# Screening crystals that contain tungsten by their mean nearest-neighbour distance

We have 12 crystals that contain tungsten. We want one with a mean nearest-neighbour distance of 2.3030 Å, give or take 0.0200 Å. Each candidate is calculated separately with LDA in VASP.

Before starting, look at the mean atomic mass. The table gives it for all candidates.

```
candidate     structure  mean atomic mass (u)
WS3           ReO3 type                 70.00
W4MoN5            P-6m2                 90.13
WSe2             Pmn2_1                113.93
W3Mo              Fm-3m                161.87
ReWSeS3            P3m1                 90.87
Ba2MgWO6          Fm-3m                 57.88
Ta2W2Mo2As5P         Cm                110.59
V3W               Fm-3m                 84.17
Co2NiW3           P-3m1                121.35
TiFe8WMo2          P3m1                 72.53
Cs4WSO6              P3                 70.29
NbWSi2Ge2          Amm2                 79.70
```

Earlier work on crystals that contain tungsten gives us a hint. If the mean atomic mass is higher, the mean nearest-neighbour distance is mostly larger as well. We follow this hint when choosing.

We start with Co2NiW3. The calculation gives 2.4519 Å. The target is lower than this. We move to a crystal with a lower mean atomic mass. That is ReWSeS3, at 90.87 u. The result is 2.4055 Å. This result is too high. So we pick a crystal with a lower mean atomic mass. We choose NbWSi2Ge2, whose mean atomic mass is 79.70 u. It gives 2.6540 Å. This step did not help. The result for NbWSi2Ge2 went the wrong way. The mean atomic mass is only a rough guide. So we keep searching. Since the value is above the target, WS3 follows, with its lower mean atomic mass of 70.00 u. It gives 2.3083 Å. Here we have found the crystal we were looking for. No more candidates need checking.